### A screen of crystals that contain lithium for a chosen minimum optical phonon frequency

To find a crystal with a minimum optical phonon frequency of 43.0 cm⁻¹ (tolerance 7.0 cm⁻¹) among 9 crystals that contain lithium, we calculated candidates individually with PBE+D3(BJ) in GPAW.

Known values of the mean atomic mass for all candidates are given in the following table.

<table>
<tr><th>candidate</th><th>mean atomic mass (u)</th></tr>
<tr><td>Li3In (Fm-3m)</td><td>33.91</td></tr>
<tr><td>Li3Cd (Fm-3m)</td><td>33.31</td></tr>
<tr><td>LiBiSCl2 (Cmcm)</td><td>63.78</td></tr>
<tr><td>Li3Au (Fm-3m)</td><td>54.45</td></tr>
<tr><td>LiBiI4 (C2/m)</td><td>120.59</td></tr>
<tr><td>Li2Be2CS (P4mm)</td><td>12.66</td></tr>
<tr><td>LiAl (Fd-3m)</td><td>16.96</td></tr>
<tr><td>LiSbSe2 (P4/nmm)</td><td>71.66</td></tr>
<tr><td>LiBiCl4 (C2/m)</td><td>59.62</td></tr>
</table>

The choice of the next candidate was based on earlier results for crystals that contain lithium, in which a higher mean atomic mass mostly accompanies a lower minimum optical phonon frequency.

We began with LiSbSe2, whose minimum optical phonon frequency comes out as 10.0 cm⁻¹. The result falls short of the target. Moving to a lower mean atomic mass, we calculated LiBiSCl2 (63.78 u) and obtained 39.5 cm⁻¹. This crystal is therefore the one sought, and the search ended after two runs.